Screening crystals with the rock-salt structure for a target density of states near the Fermi level

Among 8 crystals with the rock-salt structure, we want one with a density of states near the Fermi level of 0.700 states/eV per atom, accepting a deviation of up to 0.020 states/eV per atom. The candidates are run one by one with r2SCAN+rVV10 in the unnamed code. Below are the values of volume per atom for all candidates, as obtained in earlier calculations.

| candidate | volume per atom (Å³) |
|---|---|
| ThSb | 32.02 |
| BiI | 37.03 |
| CdTe | 27.62 |
| HgTe | 27.65 |
| HfN | 11.50 |
| HgS | 20.63 |
| TaC | 11.04 |
| TiN | 9.43 |

Within crystals with the rock-salt structure, earlier results link a larger volume per atom to a higher density of states near the Fermi level in most cases. This relation shapes the choice of candidates.

We started with BiI, which gives 0.797 states/eV per atom.

Too high. We therefore moved to a smaller volume per atom and took ThSb, with 32.02 Å³. It yields 0.693 states/eV per atom.

This is within the tolerance, so this crystal is the one sought.